## Control of the lattice parameter a of Co (fcc) by share of Co replaced by Ru

PBE calculations with Quantum ESPRESSO 7.5 locate the share of Co replaced by Ru giving Co (fcc) a lattice parameter a of 3.5495 Å (tolerance 0.0030 Å). The accessible settings are restricted to 0, 3.7, 6.25 and 12.5 %.

At 0 %, the result is 3.5204 Å. An end setting was tried first, and its result fell below the target. Settings on one side are left, so 6.25 % is run next, yielding 3.5497 Å. With this result within tolerance, the search for 3.5495 Å ends. Between the runs, interpolation gives about 6.21 % for exactly 3.5495 Å.